At which pressure does the lattice parameter a of BaInP (I4_1md) come to 4.60 Å, within 0.01 Å? Calculations with PET-OMAD-S in UPET 0.3.1 answer this. Runs are available only at the following settings: 0, 1.5, 3 and 4.5 GPa.

Starting at 0 GPa, the calculation gives 4.72 Å.
At this point the value is too high. We know that pressure usually shortens the lattice parameters. Following that, the next choice is 3 GPa, and the result is 4.60 Å.
That is within the tolerance of the target, so the search ends after two runs in total.